Our target is a density of 2.2 g/cm³, within 0.3 g/cm³, among 12 crystals of two elements. The density is calculated one crystal at a time with vdW-DF2 in VASP. Here are the candidates with their known mean atomic mass:

```
candidate          mean atomic mass (u)
CaCl2 (rutile)                       37
BaO2 (I4/mmm)                        56
HfC (rock salt)                      95
ScF3 (ReO3 type)                     25
BAs (zinc blende)                    43
ZnS (wurtzite)                       49
HfO2 (rutile)                        70
GaP (wurtzite)                       50
NbRh (P4/mmm)                        98
NaI (rock salt)                      75
TaF3 (ReO3 type)                     59
SiC (P6_3mc)                         20
```

Earlier results for crystals of two elements show that those with a higher mean atomic mass mostly have a higher density. We use this to guide the choice. Starting with HfO2, we get 8.8 g/cm³. The value is too high. Going to a lower mean atomic mass, the next candidate is ScF3 at 25 u, giving 2.5 g/cm³. That is within the tolerance, so the search is over.